### Protocol: the biaxial strain in the (10-10) plane needed for a target density of ZnCd2Hg3Te6 (P3m1)

Aim: the biaxial strain in the (10-10) plane that brings the density of ZnCd2Hg3Te6 (P3m1) to 6.766 g/cm³, within 0.020 g/cm³. Method: PBEsol in VASP. My calculations are restricted to the settings 0, +1.2, +2.4 and +3.6 %, so I cannot evaluate any value in between.

My first calculation is at 0 %, with a result of 6.876 g/cm³.

The last run left the value too high. Given that stretching a crystal usually lowers its density, the next setting should be +2.4 %. With it I get 6.717 g/cm³.

The linear estimate from the last two runs is about +1.7 %. The closest setting is +1.2 %. It gives 6.797 g/cm³.

No available setting meets the tolerance. The target of 6.766 g/cm³ lies between the results for +1.2 % and +2.4 %, which are neighbouring settings, but neither result is close enough. The closer of the two is +1.2 %, at 6.797 g/cm³. A straight line between the two results reaches 6.766 g/cm³ at about +1.7 %.